The goal is a linear thermal expansion coefficient at 300 K of 8.51 ×10⁻⁶/K for Pd (fcc), within 0.10 ×10⁻⁶/K. We change the pressure and calculate the linear thermal expansion coefficient at 300 K with PBEsol, using VASP. Only the settings 0, 2, 4, 6 and 8 GPa can be used for the runs.

At 4 GPa, the first run gives 9.34 ×10⁻⁶/K.

The result is above the target. To find the direction, we run at 8 GPa. This gives 8.46 ×10⁻⁶/K. This lies within the tolerance. The search took two runs.